**The biaxial strain in the (0001) plane required for a target elastic constant C44 of YAlN2 (P3m1)**

Calculations with PBEsol in Quantum ESPRESSO are used to find the biaxial strain in the (0001) plane that brings the elastic constant C44 of YAlN2 (P3m1) to 10 GPa, within 2 GPa. Calculations are available only at the following settings: -3, -1.5, 0, +1.5 and +3 %.

The run at 0 % comes first and gives 35 GPa. The result lies above the target, and one run cannot show which way to move. The run at +1.5 % gives 46 GPa. A linear estimate from the last two runs points to about -3.4 %. The closest setting available is -3 %, which gives 10 GPa. The value falls inside the tolerance around the target, 10 GPa, and the search ends.